Minimum direct gap screening across crystals that contain indium

Target: a minimum direct gap of 1.808 eV, within 0.080 eV, among 11 crystals that contain indium. Each candidate is calculated separately with HSE06 in VASP. The calculations used structures previously relaxed with r2SCAN.

Each candidate is listed with its mean atomic mass, which is already known.

| candidate | structure | mean atomic mass (u) |
|---|---|---|
| Y3Sc2InN6 | P-3m1 | 46.29 |
| Al2In2AsP3 | R3m | 56.43 |
| Sc6GaInN8 | C2 | 35.40 |
| GaInN2 | I-42d | 53.14 |
| Ga2In3As5 | C2 | 85.85 |
| ZnGa2In2CdO8 | Pm | 48.20 |
| AlIn2N3 | Cc | 49.77 |
| GaInSb2 | Pmn2_1 | 107.02 |
| In2CuAsTe2 | I-4m2 | 103.88 |
| ZrInAu | half-Heusler | 134.34 |
| Sc2GaInN4 | Cm | 41.31 |

In earlier results for crystals that contain indium, mean atomic mass and minimum direct gap mostly move in opposite directions, with a higher mean atomic mass corresponding to a smaller minimum direct gap. Candidates are chosen accordingly. First, GaInN2 is calculated, giving 1.504 eV. Since the result falls short of the target, the search turns to Sc2GaInN4, whose mean atomic mass is lower, at 41.31 u. Its result is 2.612 eV. Linear estimate from the last two points: target at a mean atomic mass of about 49.89 u. Closest remaining candidate: AlIn2N3, at 49.77 u. Result: 1.790 eV. This is within the tolerance of the target, so this crystal is the one sought.